## Which of the crystals of space group P-6m2 that contain antimony has the target basal-plane phonon-limited resistivity at 300 K?

We look for a crystal with a basal-plane phonon-limited resistivity at 300 K of 8.29 μΩ cm, give or take 0.60 μΩ cm, among 8 crystals of space group P-6m2 that contain antimony. The basal-plane phonon-limited resistivity at 300 K is computed for one candidate after another, with PBEsol in the unnamed code. From earlier calculations, the Drude plasma energy is already known for every candidate:

| candidate | Drude plasma energy (eV) |
|---|---|
| Mo2SbAs | 4.7 |
| InPd2Sb | 6.5 |
| Cu2SnSb | 7.2 |
| InCu2Sb | 7.0 |
| InAu2Sb | 6.4 |
| InAg2Sb | 6.5 |
| Sr2NiCuSb2 | 3.2 |
| Mo2SbP | 5.0 |

For crystals of space group P-6m2 that contain antimony, earlier calculations suggest that the Drude plasma energy and the basal-plane phonon-limited resistivity at 300 K tend to move in opposite directions: a higher Drude plasma energy mostly means a lower basal-plane phonon-limited resistivity at 300 K. That guides which candidate to try. Our first calculation is for Mo2SbAs and gives 23.80 μΩ cm. The result is too high, so the next Drude plasma energy should be higher. Cu2SnSb has 7.2 eV. It gives 8.04 μΩ cm. This is the crystal we were looking for, so the search stops here.